Screening crystals that contain oxygen for a wanted bulk modulus

Which of these 12 crystals that contain oxygen has a bulk modulus of 123 GPa, to within 7 GPa? We work through them one at a time with SevenNet-l3i5 in SevenNet.

For each candidate, the formation energy is known from earlier calculations and is given in the following table.

```
candidate           formation energy (eV/atom)
LiBiO3 (R-3c)                            -1.18
NaLiTi4O6 (P-3m1)                        -2.50
SiO2 (rutile)                            -2.60
CeZr3O8 (Pm-3m)                          -3.30
NaInSnO4 (Pmc2_1)                        -1.64
Li2MgGeO4 (C2/m)                         -2.11
Si3SnO8 (Imm2)                           -2.25
TiO2 (fluorite)                          -2.76
Mg4NbInO8 (I-4)                          -2.35
In2CdSiO6 (R-3)                          -1.68
LuNbSiGeO8 (I-4m2)                       -2.60
Na2TeO4 (Fddd)                           -1.36
```

Earlier results for crystals that contain oxygen show that those with a higher formation energy mostly have a lower bulk modulus. We use this to guide the choice among the candidates. The first candidate is NaInSnO4. Its bulk modulus comes out as 81 GPa. Since we fell short, we look for a lower formation energy. Li2MgGeO4, at -2.11 eV/atom, gives 110 GPa. Fitting a straight line to the last two results gives an estimated formation energy of -2.32 eV/atom. Mg4NbInO8, at -2.35 eV/atom, is the best match left. It yields 81 GPa. This goes against our rule of thumb: Mg4NbInO8 took us away from the target. So the formation energy is only a rough guide, and the search goes on. To bring the value up we choose a lower formation energy: SiO2 has -2.60 eV/atom and gives 277 GPa. A straight line through the last two results puts the target at a formation energy of about -2.40 eV/atom. Of the candidates left, NaLiTi4O6 comes nearest (-2.50 eV/atom), and it gives 126 GPa. That is close enough to 123 GPa, and this crystal is the one we were after.